Goal: a formation energy of −1.1537 eV/atom for InAlN2 (Cm), within 0.0200 eV/atom, by adjusting the share of In replaced by B. All runs use PET-OMat-S in UPET. Only the following settings can be used for a run: 0, 33.3, 66.7 and 100 %.

The first run, at 33.3 %, gives −0.8029 eV/atom.

That is too high, and one run does not tell me which way to go, so I make a second run at 0 %. It gives −0.6895 eV/atom.

The last change made things worse, so I switch to 66.7 % on the opposite side. The result is −0.9470 eV/atom.

The direction was right, but the step fell short, so the next run is at 100 %. It yields −1.1511 eV/atom.

This result is close enough to the target of −1.1537 eV/atom, and I end the search after four runs.